The minimum direct gap across films with (0001) faces and the search for a target value

We search 12 films with (0001) faces for a minimum direct gap of 0.5 eV. The tolerance is 0.1 eV. Candidates are calculated one at a time with PBEsol in VASP. Previous calculations already give one property for each candidate. That property is the mean nearest-neighbour distance. The table shows it.

| candidate | crystal structure | film | mean nearest-neighbour distance (Å) |
|---|---|---|---|
| GaIn3O6(0001) | – | 10 Å, Ga at the surface | 2.012 |
| Al3GaO6(0001) | – | 9 Å, Ga at the surface | 1.820 |
| AlGaO3(0001) | R-3 | 13.3 Å | 1.863 |
| SiO2(0001) | P3_221 | 5.5 Å | 1.578 |
| Al3InO6(0001) | – | 9 Å, In at the surface | 1.837 |
| Na3Bi(0001) | P6_3/mmc | 4.8 Å | 3.102 |
| InCu3O2(0001) | R-3m | 6.5 Å | 1.915 |
| Bi2O3(0001) | R-3c | 4.6 Å | 2.152 |
| CaMg2Sb2(0001) | P-3m1 | 7.5 Å | 2.856 |
| Al5GaO9(0001) | – | 13 Å, Ga at the surface | 1.833 |
| Lu2O3(0001) | P-3m1 | 11.4 Å | 2.221 |
| LiNbO3(0001) | R-3 | 9.4 Å | 1.915 |

The trend holds within films with (0001) faces. Earlier results link a larger mean nearest-neighbour distance to a smaller minimum direct gap in most cases. So the mean nearest-neighbour distance guides the choice.

The first candidate is Bi2O3(0001). Its minimum direct gap comes out as 1.9 eV.

Too high. The next choice is CaMg2Sb2(0001), whose mean nearest-neighbour distance is larger, at 2.856 Å. Its result is 1.6 eV.

We are above the target. We pick a crystal with a larger mean nearest-neighbour distance. That is Na3Bi(0001), with 3.102 Å, and it gives 0.2 eV.

The search ends here without a match. From the results so far and the rule that guided the search, the wanted crystal should have a mean nearest-neighbour distance between 2.856 Å and 3.102 Å. None of the untried candidates has a mean nearest-neighbour distance in that range. The closest result was that of Na3Bi(0001), at 0.2 eV.